Finding the biaxial strain in its plane that gives InBiSe3 (single layer) a chosen band gap

Using PBEsol in FLEUR MaX-R8.1, we determine the biaxial strain in its plane at which InBiSe3 (single layer) attains a band gap of 1.008 eV, to within 0.009 eV. The structures come from a prior relaxation with PBE. We compute this quantity only at -1.6, -0.8, 0, +0.8 and +1.6 %.

Starting at 0 %, we obtain a value of 1.025 eV. The value exceeds the target. Since one run does not reveal the direction, we calculate a second point at −1.6 % and obtain 1.114 eV. Since the step points in the wrong direction, we reverse and calculate at +1.6 %, which gives 0.946 eV. Since the results at 0 % and +1.6 % bracket the target, we choose +0.8 %, between them, and obtain 0.982 eV. Neither 0 % nor +0.8 % yields a result within the tolerance, although the target of 1.008 eV lies between them. We report 0 % as the closest, with 1.025 eV, and a straight line through both results meets the target at about +0.32 %.